### A search over the biaxial strain in the (0001) plane for the volume per atom of TiPbBi2O6 (R3)

At which biaxial strain in the (0001) plane does the volume per atom of TiPbBi2O6 (R3) come to 14.875 Å³, within 0.006 Å³? This is determined here with PBEsol calculations carried out in VASP. For this question, the available settings are -1, 0, +1 and +2 %. Runs at any setting in between cannot be made.

The first calculation, at 0 %, gives 14.893 Å³.

So far the value is too high. Since stretching a crystal usually gives it more volume, the next setting should lie on the side that corrects this, and -1 % was chosen. It gave 14.874 Å³. The value now agrees with the target of 14.875 Å³ within the tolerance, and the search is complete after two runs.